# Finding the biaxial strain in the (110) plane that gives ZrTi3O8 (P-4m2) the wanted density

This part looks for the biaxial strain in the (110) plane that gives ZrTi3O8 (P-4m2) a density of 4.275 g/cm³, within 0.007 g/cm³. All runs use PET-OMAD-S in UPET 0.3.1. The workflow supports runs at -3.6, -2.4, -1.2 and 0 % and at no other settings.

At 0 %, the first run gives 4.182 g/cm³. With the value too low at this point, the physics helps: stretching a crystal usually lowers its density. Following that, the next setting is −1.2 %, which gave 4.226 g/cm³. Drawing a straight line through the last two results puts the target at about −2.5 %. We run at −2.4 %, the closest setting available, and get 4.273 g/cm³. With that, the result is within the tolerance and the search is done.